Search over pressure for a set mean nearest-neighbour distance in CdTe (zinc blende)

r2SCAN calculations in VASP 6.6.1 are used to find the pressure that gives CdTe (zinc blende) a mean nearest-neighbour distance of 2.795 Å. A result within 0.006 Å counts as a match. The settings that can be computed are 0, 1.5, 3 and 4.5 GPa.

First run: 2.840 Å at 0 GPa. A value that is too high calls for a change of setting. It is known that pressure usually brings the atoms closer together. This points to 3 GPa. With 3 GPa, the value is 2.780 Å. Between 0 GPa and 3 GPa the value crosses the target. 1.5 GPa is chosen from that interval. The result there is 2.808 Å. The target of 2.795 Å is bracketed by 1.5 GPa and 3 GPa. These are adjacent settings. Neither result lies within the tolerance. 1.5 GPa gives the closest value, 2.808 Å. On a straight line between the two, the target is reached at about 2.2 GPa.

The table below lists every run in chronological order.

| pressure (GPa) | mean nearest-neighbour distance (Å) |
|---|---|
| 0 | 2.840 |
| 3 | 2.780 |
| 1.5 | 2.808 |